The question is which of 10 crystals that contain oxygen has an effective hole mass of 3.971 mₑ, within 0.100 mₑ. To answer it, the effective hole mass is calculated with PBEsol+D3(BJ) in SIESTA 5.4.2, one candidate after the other. The crystal structures had been relaxed with PBEsol before these calculations. Earlier calculations give the minimum direct gap for every candidate, as shown in the table.

\begin{tabular}{lr}
\hline
candidate & minimum direct gap (eV) \\
\hline
La4S3O3 (P2/m) & 1.170 \\
MgZn6O7 (R3m) & 0.989 \\
Al2GaInO6 (Cm) & 2.166 \\
Mg4ZnSnO6 (P2/m) & 1.415 \\
Mg2Al3InO8 (Cm) & 3.069 \\
SiO2 (I-42d) & 6.307 \\
Mg2Zn3O5 (Cm) & 1.629 \\
Si2As2O (Cmc2\_1) & 1.260 \\
SiCO4 (P2) & 6.526 \\
MgZn5O6 (R3) & 1.231 \\
\hline
\end{tabular}

Earlier results for crystals that contain oxygen show that those with a larger minimum direct gap mostly have a larger effective hole mass. This guides the choice of candidates.

Calculating Mg2Zn3O5 first gives an effective hole mass of 0.776 mₑ.

The result lies below the target. The next candidate therefore has a larger minimum direct gap: SiO2, at 6.307 eV, which gives 3.193 mₑ.

Since the value is too low, we turn to SiCO4, with a larger minimum direct gap of 6.526 eV. The result is 3.944 mₑ.

This is the crystal that was sought, and no further candidates need to be checked.